W2Si3Ge (Pm): setting the volume per atom by strain along [001] under uniaxial stress

For W2Si3Ge (Pm), runs with SevenNet-l3i5 in SevenNet 0.13.0 search for the strain along [001] under uniaxial stress that brings the volume per atom to 13.94 Å³, within 0.02 Å³. At settings other than -3, -1.5, 0, +1.5 and +3 %, no runs can be done.

First run: 0 %, giving 14.14 Å³. It is known that stretching a crystal usually gives it more volume. With the current value too high, that points to -3 %, and the run there gives 13.95 Å³. The target of 13.94 Å³ is met within the tolerance, and the search is complete after two runs.